We are looking for a crystal with a minimum direct gap of 2.056 eV, within 0.100 eV, among 11 crystals of four elements. The minimum direct gap of each candidate is calculated with PBEsol in GPAW 26.7.0, one by one. Each candidate's mean atomic mass is known in advance, as the table shows:

```
candidate     structure  mean atomic mass (u)
Rb8GeSnS8         F-43m                  62.9
Sc2Al3InN6         P31m                  30.8
ZrHf2SnO8          C2/m                  57.9
Al2InSb2As           Cm                  81.2
La2LuY3O9          P3m1                  57.6
Hf2SiGeO8          P2/m                  48.8
ZrHfGe2O8          C222                  45.2
GePbSeS             R3m                  97.7
Cd4Pb2Te3Se3       P3m1                 123.6
RbNaI2O8           R-3m                  40.9
SrHf2PbO6          Amm2                  74.8
```

The choice is guided by a pattern seen earlier in crystals of four elements. Those whose mean atomic mass is higher mostly have a smaller minimum direct gap.

1. The search begins with Al2InSb2As, giving 0.581 eV.
2. That falls short of the target, which points to a lower mean atomic mass. The choice is Hf2SiGeO8, with a mean atomic mass of 48.8 u, and it comes out at 1.655 eV.
3. The last two results, joined by a straight line, reach the target at a mean atomic mass of about 36.7 u. Among the remaining crystals, RbNaI2O8 is nearest with 40.9 u, giving 2.097 eV.

That matches the target of 2.056 eV, so this crystal is the one the search was after.